This entry finds the share of Se replaced by S at which the ionisation energy of BiSbTeSe2 (single layer) reaches 5.59 eV, within 0.02 eV. Calculations with PBEsol in GPAW supply each value. Only the settings 0, 50, 75 and 100 % are available for this search.

The initial setting is 75 %, and the result is 5.87 eV. The value is too high, and a single run gives no direction, so the next run uses 100 %. It yields 6.00 eV.

A linear estimate from the last two runs puts the target near 21 %. The run at 0 %, the closest setting available, gives 5.60 eV. This result is close enough to 5.59 eV, and the search ends after three runs.